Which of 11 films with (100) faces has an ionisation energy of 5.75 eV, within 0.10 eV? The ionisation energy is calculated with HSE06@PBE in GPAW, one candidate at a time. These calculations start from structures that had already been relaxed with PBE. Before the search, we gather the band gap of each candidate from earlier calculations into a table.

```
candidate,crystal structure,film,band gap (eV)
SiGe(100),Pmma,"5.9 Å, H-capped",2.2
Al2SeS(100),Pmn2_1,7.5 Å,2.0
GaPSe4(100),I-4,6.0 Å,2.5
MgGeN2(100),Pna2_1,5.6 Å,2.6
KMgSb(100),P4/nmm,19.4 Å,1.6
Si2CN4(100),Aea2,8.3 Å,5.0
YAl3N4(100),C2/m,9.9 Å,2.3
MgZnO2(100),Pmn2_1,9.9 Å,3.8
TaSi2BiO8(100),I-4m2,3.4 Å,3.4
RbAlO2(100),Pna2_1,8.5 Å,3.7
SnSiO4(100),P-42_1m,4.5 Å,4.3
```

For films with (100) faces, earlier results suggest that the ionisation energy tends to be higher when the band gap is larger. We let this guide the search. Our first choice is MgZnO2(100), which gives 7.26 eV. Since the value is too high, we look for a smaller band gap. MgGeN2(100), at 2.6 eV, gives 5.81 eV. The result fits the target of 5.75 eV, so this is the crystal we wanted. In all, the search took two runs.